This report tracks a search among 11 crystals that contain silicon for an effective electron mass of 0.38 mₑ within 0.02 mₑ, using PBEsol in CP2K, one candidate per run. The crystal structures were relaxed beforehand with r2SCAN. For each candidate, the minimum direct gap from earlier calculations is listed below.

| candidate | minimum direct gap (eV) |
|---|---|
| SiGeO4 (P2_1/c) | 2.9 |
| Si3Ge3N8 (P-6) | 3.3 |
| Si3GeO8 (Pmmm) | 3.8 |
| SiGeO4 (P-42_1m) | 2.9 |
| SiGeO4 (Cmmm) | 3.0 |
| SiGeO4 (P-6m2) | 4.2 |
| SnSiO4 (I-4) | 3.7 |
| ZrHfSi2O8 (Cm) | 4.4 |
| ZrSiPb2O6 (Amm2) | 2.1 |
| Zr3SiO8 (Pmmm) | 1.4 |
| ZnSiO3 (Imm2) | 2.5 |

In earlier results for crystals that contain silicon, the effective electron mass is mostly larger where the minimum direct gap is larger. This is used to pick candidates. Starting with ZrSiPb2O6, we obtain an effective electron mass of 0.28 mₑ. Below target. The next candidate, ZnSiO3, has a larger minimum direct gap of 2.5 eV and gives 0.33 mₑ. Since the value is too low, we pick SiGeO4 (P-42_1m), whose minimum direct gap is larger at 2.9 eV. The result is 0.34 mₑ. The result is below the target, so the next candidate has a larger minimum direct gap. SiGeO4 (Cmmm), at 3.0 eV, gives 0.34 mₑ. The value falls short, so we choose a larger minimum direct gap. Si3Ge3N8, with 3.3 eV, gives 0.37 mₑ. This is the crystal that was looked for, and the search ends.